Our goal is a crystal with a band gap of 1.45 eV, allowing 0.20 eV either way. There are 13 crystals that contain calcium to choose from, and each calculation, done with PBE in the unnamed plane-wave code, covers one of them.

The table below lists the formation energy of each candidate, known from earlier calculations.

```
candidate               formation energy (eV/atom)
CaZr2SnO6 (P4/mmm)                         -2.7145
Ca3Al2GaSb (Imm2)                          -0.4881
Ba3CaZn2N4 (Amm2)                          -0.4490
SrCa2F6 (I4/mmm)                           -3.9127
BaCaSn2O6 (P4/mmm)                         -2.1006
CaAg4As2 (R-3m)                            -0.2976
CaMgGeSe3 (P-6)                            -0.8924
CaZr2SnS6 (P4/mmm)                         -1.1405
Ca2AgOsO6 (Fm-3m)                          -1.4058
CaLaCu4Ge4 (C2/m)                          -0.4675
CaIF (P6_3/mmc)                            -2.6839
CaZr2PbO6 (Cmmm)                           -2.8274
Ca4TaNbAl2O12 (I4/mmm)                     -2.9413
```

For crystals that contain calcium, earlier results show the formation energy and the band gap mostly moving in opposite directions, so a higher formation energy suggests a smaller band gap. That guides our choice.

The first candidate is CaAg4As2. Its band gap comes out as 0.00 eV. Being below the target, the result points to a lower formation energy. For CaZr2SnS6 (formation energy -1.1405 eV/atom), the calculation gave 0.47 eV. Drawing a straight line through the last two points, we expect the target near a formation energy of -2.8980 eV/atom. The closest candidate left is Ca4TaNbAl2O12, at -2.9413 eV/atom. Its result is 1.44 eV. That matches the target of 1.45 eV, so the search ends with this crystal.